**Adjusting the change in volume per atom of AlB3N4 (Imm2) by varying the pressure**

Which pressure brings the change in volume per atom of AlB3N4 (Imm2) to −7.1 %, within 0.4 %, was established by successive PBE+D3(BJ) calculations with Quantum ESPRESSO 7.5. Calculations are available only at 1.5, 3, 4.5 and 6 GPa, so the search is confined to these settings.

At 1.5 GPa, the initial run yields −4.2 %. With the first run placed at one end of the range of settings and its result too high, the remaining candidates all lay on one side, and the following run, at 4.5 GPa, gave −9.6 %. The straight line connecting the two latest results crosses the target at about 3.1 GPa, and the nearest available choice, 3 GPa, gives −7.2 %. This is close enough to the target of −7.1 %, and the search ended after three runs.